The search covers 15 crystals of space group R3m, looking for one with a band gap of 0.764 eV, within 0.050 eV. Each candidate is calculated separately with PBEsol in GPAW. The atomic positions and cell shapes were taken from r2SCAN relaxations done beforehand.

What is known in advance is the mean atomic mass of each candidate, given in the following table.

| candidate | mean atomic mass (u) |
|---|---|
| BaSbH | 87 |
| AgAuSeS | 104 |
| TiWSiC | 68 |
| AlInP2 | 51 |
| BaAsH | 71 |
| VCu3Se3S | 64 |
| Ga2In2Sb3As | 101 |
| Na3TaSe3S | 65 |
| ZnAlSbTe | 85 |
| ZnHgSeS | 94 |
| TaWSiC | 101 |
| BaPH | 56 |
| Al2Ga2Sb3As | 79 |
| AgSbSeS | 85 |
| HgCdTe2 | 142 |

The search is guided by earlier results for crystals of space group R3m, in which a higher mean atomic mass usually came with a smaller band gap.

First up is AgAuSeS, which gives 0.000 eV.

That is too low, so the next candidate should have a lower mean atomic mass: Al2Ga2Sb3As, at 79 u. It gives 0.287 eV.

Since the result is too low, the search turns to VCu3Se3S, whose mean atomic mass is lower at 64 u. Its result is 0.786 eV.

This crystal meets the target, and the search stops here.